You vary the biaxial strain in its plane for ZrSeS (single layer) until its minimum direct gap comes to 1.17 eV within 0.01 eV. The calculations run in GPAW with WC. For this task, you pick your runs from -1.6, -0.8, 0, +0.8 and +1.6 % and from nothing else.

The first run, at 0 %, gives 1.19 eV. The value is above the target. A single run gives no direction, so you try −0.8 % next and get 1.17 eV. The value is within the tolerance, and the search ends after two runs.